### Selecting from crystals of space group P-4m2 that contain nitrogen by longitudinal speed of sound

We search 10 crystals of space group P-4m2 that contain nitrogen for one with a longitudinal speed of sound of 3.9 km/s (to within 0.1 km/s), calculating candidates one by one with PET-MAD-S 1.6 in UPET 0.3.1.

The mean atomic mass is already known for each candidate and is listed below.

```
candidate    mean atomic mass (u)
Ga2AsN                         57
InBN2                          38
GaInN2                         53
Al2In4Sb4PN                    87
NaCuSnN2                       47
In2PN                          69
In4Sb3N                       105
In2SbN                         91
InAlN2                         42
ScInN2                         47
```

For crystals of space group P-4m2 that contain nitrogen, earlier results suggest that the longitudinal speed of sound is mostly lower where the mean atomic mass is higher, and the search follows this trend. In4Sb3N comes first, and its longitudinal speed of sound is 3.7 km/s. The result is below the target. Next is In2SbN, with a lower mean atomic mass of 91 u, giving 3.9 km/s. This crystal fits the search, and no further candidates need to be checked.